The task is to find, among 12 crystals that contain zinc, one with a bulk modulus of 41.5 GPa ± 3.0 GPa. Candidates are calculated one after another with MACE-MPA-0+D3(BJ) in MACE 0.3.16. Earlier calculations give the formation energy for every candidate, as the following table shows.

| candidate | formation energy (eV/atom) |
|---|---|
| Zn3CdO4 (Amm2) | −1.411 |
| Mg2Zn5CdO8 (Pm) | −1.820 |
| Mg2ZnCd2S5 (Imm2) | −1.039 |
| MgZnCd2Te4 (P3m1) | −0.462 |
| ZnAlInO4 (Imma) | −2.213 |
| ZnBe3Te2SeS (Cm) | −0.530 |
| Mg2Zn3HgO6 (C2) | −1.778 |
| ZnCdSiO4 (I2_12_12_1) | −2.085 |
| Mg3ZnSi2Ge2O12 (P1) | −2.552 |
| Mg2Zn3Cd3O8 (Pm) | −1.704 |
| MgZnSe2 (R3m) | −0.957 |
| MgZnH4O4 (C2/m) | −1.635 |

Among crystals that contain zinc, a higher formation energy has mostly gone together with a lower bulk modulus in earlier results. The search uses this as a guide.

1. We start with ZnBe3Te2SeS. Its bulk modulus comes out as 72.0 GPa.
2. Since the value is too high, the next crystal should have a higher formation energy. The choice is MgZnCd2Te4, at −0.462 eV/atom, and it yields 41.9 GPa.

The result matches the target of 41.5 GPa within the tolerance, and this crystal is the one sought. The search ends after two runs.